Calculations with PET-MAD-S 1.6 in UPET are used to determine the biaxial strain in the (001) plane at which the density of InCuAu (Cmcm) comes to 12.033 g/cm³, within a tolerance of 0.020 g/cm³. The calculations, however, can only be carried out at -2, -1, 0, +1 and +2 %, and at no other settings.

Starting at 0 %, we obtain 12.154 g/cm³. The result up to this point is too high. It is known that stretching a crystal usually lowers its density, so the setting has to be shifted accordingly, and with +1 % the calculation gives 12.043 g/cm³. This meets the target of 12.033 g/cm³ within the tolerance, and so the search is finished.